In this section, the strain along [110] under uniaxial stress was sought at which the minimum direct gap of AlAs (zinc blende) reached 1.657 eV to within 0.008 eV. The runs were made with LDA in Elk 10.4.9. The atomic positions and cells had been relaxed with PBEsol before the present calculations were made. Calculations could be performed at -3.6, -2.4, -1.2 and 0 %, and at these settings alone.

The value obtained in the first run, at -3.6 %, was 1.590 eV. The opening run sat at the limit of the available settings and fell short of the target. With every remaining setting lying on one side, -2.4 % followed and gave 1.661 eV. This lay within the tolerance of the target, and the search ended there after two runs.